# A target band gap: choosing among crystals that contain oxygen

Here the search runs over crystals, not settings: 9 crystals that contain oxygen, each calculated in turn with r2SCAN in the unnamed code, until one has a band gap of 1.45 eV within 0.20 eV. The mean atomic mass of every candidate is already known:

| candidate | mean atomic mass (u) |
|---|---|
| SrMnO3 (cubic perovskite) | 38 |
| TiOF2 (P4_2/mmc) | 25 |
| PbSbBrO2 (Cmcm) | 88 |
| SiO2 (P2_13) | 20 |
| Li2O (antifluorite) | 10 |
| SnO2 (P2_1/c) | 50 |
| CaMoO4 (I4_1/a) | 33 |
| SiO2 (R-3m) | 20 |
| In2O3 (Pbcn) | 56 |

Among crystals that contain oxygen, a higher mean atomic mass mostly goes with a smaller band gap, according to earlier results. This helps us choose.

Starting with SnO2, we get a band gap of 1.76 eV. Since the value is too high, the next candidate has a higher mean atomic mass: In2O3 with 56 u, giving 1.58 eV. So this is the crystal we wanted, found after two runs.